Search among 13 crystals that contain bromine for a maximum zone-centre phonon frequency without LO shift of 196.3 cm⁻¹, within 10.0 cm⁻¹. Each maximum zone-centre phonon frequency without LO shift is calculated separately, with PBEsol in GPAW 26.7.0. Each candidate has a known bulk modulus from earlier work. The values are these:

| candidate | structure | bulk modulus (GPa) |
|---|---|---|
| Cs3I2Br | P4/mmm | 13.7 |
| RbSn2AsBr2 | P-6m2 | 31.1 |
| Cs5Br4Cl | I4/m | 13.0 |
| Li2CuBr3 | P-3m1 | 37.7 |
| KTlBr2 | P-3m1 | 18.0 |
| Tl2IBr | P4/mmm | 19.3 |
| CuAgBr2 | P3m1 | 42.6 |
| CsSn2AsBr2 | P-6m2 | 30.5 |
| Tl3Br2Cl | P-6m2 | 21.5 |
| MgSn2Br6 | P-31m | 33.2 |
| SrBr2 | fluorite | 31.7 |
| KSnPBr2 | P-6m2 | 27.5 |
| RbCdBr3 | cubic perovskite | 29.7 |

Earlier results for crystals that contain bromine show a trend. Those with a higher bulk modulus mostly have a higher maximum zone-centre phonon frequency without LO shift. This guides the choice.

The first candidate is Tl2IBr. Its maximum zone-centre phonon frequency without LO shift comes out at 65.9 cm⁻¹. The result is below the target. So the next pick is MgSn2Br6, with a higher bulk modulus of 33.2 GPa. It gives 202.9 cm⁻¹. The result is within the tolerance. The search ends with this crystal.